### Search among crystals of space group Cmmm for a given density of states near the Fermi level

Which of 13 crystals of space group Cmmm has a density of states near the Fermi level of 0.41 states/eV per atom, within 0.04 states/eV per atom? We calculate the density of states near the Fermi level for one candidate at a time with LDA in SIESTA. Before these calculations, all structures had been relaxed with PBE. Candidates and their known mean atomic mass:

| candidate | mean atomic mass (u) |
|---|---|
| FeCoPt2 | 126 |
| NbMoO4 | 42 |
| NiPtRu2 | 114 |
| NbCrS2O2 | 40 |
| FeCoNi2 | 58 |
| Fe3Co | 57 |
| FeCoPd2 | 82 |
| HfNbO4 | 56 |
| CoNi2Pd | 71 |
| VMoSe4 | 77 |
| VBiN2F2 | 54 |
| TaMo | 138 |
| TiTaO4 | 49 |

For crystals of space group Cmmm, earlier results link the two properties. Those with a higher mean atomic mass mostly have a higher density of states near the Fermi level. The next candidate is chosen on this basis. The first candidate is HfNbO4. Its density of states near the Fermi level comes out as 0.50 states/eV per atom. Too high. We pick a candidate with a lower mean atomic mass, NbMoO4 (42 u). The result is 0.57 states/eV per atom. The result for NbMoO4 moved away from the target, against the rule of thumb. So mean atomic mass is not all that counts. The search goes on. Since the result is too high, we choose a crystal with a lower mean atomic mass. This is NbCrS2O2, at 40 u. Its result is 0.42 states/eV per atom. This is the crystal the search looked for.